At what strain along [100] under uniaxial stress does the transverse strain of Sr2MgMoO6 (I4/m) reach −0.31 %, to within 0.06 %? We answer this with PET-OMat-S calculations in UPET 0.3.1. Since calculations could be done at -2.4, -1.2, +1.2 and +2.4 % only, the question must be answered among these values.

A first calculation at −1.2 % yields 0.30 %. With the value too high, the relevant fact is that a crystal that is stretched in one direction usually shrinks across it. Accordingly the next run uses +1.2 %, giving −0.28 %. The result is therefore acceptable and no further runs are needed.